Among 9 crystals of 5 elements, a crystal with a density of states near the Fermi level of 0.301 states/eV per atom, within 0.003 states/eV per atom, was sought. Candidates were calculated one after another with r2SCAN in GPAW. Before these calculations, the structures had been relaxed using PBEsol. The table below gives the mean atomic mass of every candidate, which was known beforehand.

| candidate | structure | mean atomic mass (u) |
|---|---|---|
| KLaZrNbO6 | F-43m | 45.81 |
| KLaHfNbO6 | F-43m | 54.54 |
| Sc2TaVAl2As2 | Pm | 65.70 |
| BaYFeCuO5 | P4mm | 47.29 |
| Ca2Mg2ScHfGe4 | Amm2 | 64.27 |
| NiPdPt2Si2Ge2 | Pm | 94.59 |
| BaZrNbPbO6 | Pmm2 | 62.47 |
| PdPt2RuSi2Ge2 | Pm | 99.89 |
| BaYMnCuO5 | P4mm | 47.19 |

The choice was guided by earlier results for crystals of 5 elements, in which a higher mean atomic mass mostly went with a higher density of states near the Fermi level.

First, BaYMnCuO5 was calculated, with a result of 0.215 states/eV per atom. As the result lay below the target, Sc2TaVAl2As2 was taken next for its higher mean atomic mass of 65.70 u, and it gave 0.302 states/eV per atom. This crystal therefore matched the target of 0.301 states/eV per atom, and the search was complete after two runs.